This search targets a mean nearest-neighbour distance of 1.640 Å (within 0.002 Å) for AlBN2 (R3m), varying the biaxial strain in the (11-20) plane. All runs use PBE in SIESTA. Runs can be performed at -3, -2, -1 and 0 %, but not at any intermediate setting.

Our first run is at 0 % and gives 1.656 Å. The value we have is too high, and stretching a crystal usually moves its atoms apart. This places the next run at -1 %, which returns 1.641 Å. This matches the target of 1.640 Å within the tolerance, so the search ends.